# A search of crystals that contain sodium for a chosen band gap

Calculations with PBE in GPAW 26.7.0 are used, one candidate at a time, to find which of 11 crystals that contain sodium reaches a band gap of 1.492 eV, allowing 0.200 eV. The geometries are taken from an earlier relaxation carried out with PBEsol.

The candidates are listed below together with their known mean atomic mass.

```
candidate	structure	mean atomic mass (u)
Na2Si2Se5	Cmcm	55.2
NaNiSe2	C2/c	59.9
NaY3TeSeS3	P-6	65.8
NaPt2S3	R-3m	84.9
NaLiTaNbO6	C2	40.0
NaHfAl4	Pm	51.6
NaClO4	Cmcm	20.4
Na2NbNO6	R32	24.9
NaLi3Se2	Cmme	33.6
NaLaTiSnO6	P4/mmm	42.4
NaTlNiF4	I4mm	51.7
```

Earlier results for crystals that contain sodium point to a tendency for the band gap to be smaller when the mean atomic mass is higher, and the search makes use of this. The crystal NaPt2S3 comes first, and its band gap turns out to be 1.059 eV. That is too low, so a crystal with a lower mean atomic mass is chosen next: NaY3TeSeS3, whose mean atomic mass is 65.8 u. It gives 1.417 eV. With this the result falls inside the tolerance, which identifies the crystal that was looked for.